## Searching among crystals of space group Cmc2_1 for a target band gap

The question is which of 13 crystals of space group Cmc2_1 reaches a band gap of 5.175 eV, to within 0.100 eV. Each candidate is calculated in turn using PBE in GPAW. The crystal structures had been relaxed with PBEsol before these calculations. The candidates and their known mean atomic masses are listed in the table.

| candidate | mean atomic mass (u) |
|---|---|
| Ge2N2O | 37.9 |
| Sr2Nb2O7 | 43.0 |
| TaVO4 | 49.3 |
| K2Se3 | 63.0 |
| Cs2LiVO4 | 48.5 |
| GeSnS2 | 63.9 |
| Ti2N2O | 27.9 |
| RbYCdAs2 | 87.3 |
| TaAlO4 | 45.3 |
| TaNb2N5 | 54.6 |
| Ti2SeN2 | 40.5 |
| Si2N2O | 20.0 |
| GePb3C2 | 119.7 |

Among crystals of space group Cmc2_1, a higher mean atomic mass has mostly come with a smaller band gap in earlier results. The search used this to decide which candidate to try.

1. We start with TaAlO4, which gives a band gap of 3.256 eV.
2. Since the value is too low, the next candidate is Si2N2O, with a lower mean atomic mass of 20.0 u. Its result is 5.186 eV.

The result matches the target of 5.175 eV within the tolerance, so this crystal is the one sought.